Tuning the mean nearest-neighbour distance of In (I4/mmm) by pressure

The aim was to find the pressure at which the mean nearest-neighbour distance of In (I4/mmm) came to 3.304 Å, within 0.008 Å. The runs used PBE in VASP 6.6.1. Only a fixed set of settings was available for the simulations: 0, 2, 4 and 8 GPa.

At 4 GPa, the starting point, the result was 3.265 Å.

The value so far was too low. Since pressure usually brings the atoms closer together, the next run used 2 GPa, which gave 3.303 Å.

That settled it. The result lay within the tolerance, and two runs had been enough.